Which biaxial strain in the (100) plane gives La2FeCoSi2 (P-4m2) the wanted mean nearest-neighbour distance

This search looks for the biaxial strain in the (100) plane at which the mean nearest-neighbour distance of La2FeCoSi2 (P-4m2) comes to 2.5587 Å, within 0.0010 Å, using PET-OMat-S in UPET. Our setup supports runs at -1.5, -1, -0.5 and 0 % only.

The search begins at 0 %, with a result of 2.5675 Å.

Because stretching a crystal usually moves its atoms apart, a result that is too high points to −1 % as the next setting. That run gives 2.5503 Å.

A straight line through the last two runs reaches the target at about −0.51 %. The nearest available setting is −0.5 %, which gives 2.5588 Å.

The result matches the target of 2.5587 Å within the tolerance, and the search stops after three runs.

All runs described above appear in the table below, in the order in which they ran.

| strain (%) | mean nearest-neighbour distance (Å) |
|---|---|
| 0 | 2.5675 |
| −1 | 2.5503 |
| −0.5 | 2.5588 |